This part concerns TiNbAlC (P-3m1). Using PET-OMat-S calculations in UPET 0.3.1, I search for the strain along [1-100] under uniaxial stress at which its density is 5.207 g/cm³, give or take 0.005 g/cm³. Runs are possible only at -1.2, 0, +1.2 and +2.4 %, so the answer has to come from these settings.

My first calculation was at 0 %. The result is 5.173 g/cm³. The value so far was too low. Since stretching a crystal usually lowers its density, I moved to -1.2 %, on the side this points to, and obtained 5.209 g/cm³. That is close enough to the target of 5.207 g/cm³, and the search ends here.